## Which of the crystals of space group Pnma has the density of states near the Fermi level we want

Which of these 8 crystals of space group Pnma has a density of states near the Fermi level of 0.41 states/eV per atom, give or take 0.01 states/eV per atom? We go through them one by one, computing the density of states near the Fermi level with WC in SIESTA. The starting point is a set of structures relaxed with PBEsol, a different method from the one behind these results.

To guide the choice, this is the mean atomic mass of every candidate, already known:

| candidate | mean atomic mass (u) |
|---|---|
| NiSi | 43 |
| AlAu | 112 |
| PdSi | 67 |
| PdB | 59 |
| NbP | 62 |
| TiSi | 38 |
| PtSi | 112 |
| NiB | 35 |

So, going by earlier results for crystals of space group Pnma, a higher mean atomic mass mostly means a lower density of states near the Fermi level, and that is how the candidate is chosen.

1. We start with PdSi, and its density of states near the Fermi level comes out as 0.24 states/eV per atom.
2. Since that is too low, TiSi, with a lower mean atomic mass of 38 u, is next. Result: 0.30 states/eV per atom.
3. The value is too low. The next choice is therefore NiB, which has a lower mean atomic mass of 35 u, and its result is 0.41 states/eV per atom.

With that result, close to 0.41 states/eV per atom, this crystal is the one the search was looking for.